Runs with r2SCAN in the unnamed plane-wave code determine the pressure at which Rb3AsF6 (Fm-3m) has a density of 4.00 g/cm³, within 0.07 g/cm³. Runs are possible at -1, 0, 2.1, 4.5, 9, 15, 22.5 and 30 GPa only.

Starting at 0 GPa, the calculation gives 3.66 g/cm³.
The value so far is too low. Since pressure raises the density, the search moves to 4.5 GPa, which gives 4.03 g/cm³.
The search stops at 4.5 GPa, which gives 4.03 g/cm³ and so meets the target. It needed two runs.